# On the pressure required for a target volume per atom in TiNiSi4 (Amm2)

Calculations with MACE-MPA-0 in MACE 0.3.16 serve to establish the pressure at which TiNiSi4 (Amm2) attains a volume per atom of 12.682 Å³, within 0.040 Å³. The available runs are restricted to the settings 0, 2, 4 and 8 GPa.

The initial run is made at 0 GPa and gives 13.048 Å³. The last value was too high. Because pressure lowers the volume per atom, the search continued at 2 GPa, where the value is 12.845 Å³. The last two results, joined by a straight line, reach the target at roughly 3.6 GPa. At 4 GPa, the nearest available setting, the result is 12.660 Å³. With this result the target of 12.682 Å³ is met within the tolerance, and the search ends.